# Which of the crystals that contain silicon has the wanted effective hole mass

The search covers 12 crystals that contain silicon and seeks an effective hole mass of 1.715 mₑ, within 0.080 mₑ. Each step is one WC calculation in GPAW 26.7.0. The geometries come from a prior relaxation with r2SCAN.

From earlier calculations, the candidates have the following band gaps:

```
candidate   structure  band gap (eV)
MgSiAsP    I2_12_12_1           1.15
TiSiSn2O8        P3m1           3.05
Si2N2O         Cmc2_1           5.09
Si3N4          P6_3/m           4.21
SiGeSn2O8        C2/m           1.49
Si13Ge             Cm           0.47
Si2GeSnO8        Immm           2.54
SiGeO4         P2_1/c           2.87
Si5SnC6            R3           2.27
Si9Pb             I-4           0.41
TiSi2SnO8        P3m1           3.51
SiGe2SnO8         P-1           1.63
```

In earlier results for crystals that contain silicon, band gaps and effective hole masses mostly rise together. A larger band gap thus suggests a larger effective hole mass.

Starting with SiGeO4, the calculation gives 1.253 mₑ.

Too low, so next a crystal with a larger band gap: TiSi2SnO8, at 3.51 eV. It gives 1.684 mₑ.

This is the crystal sought, and the search stops here after two runs.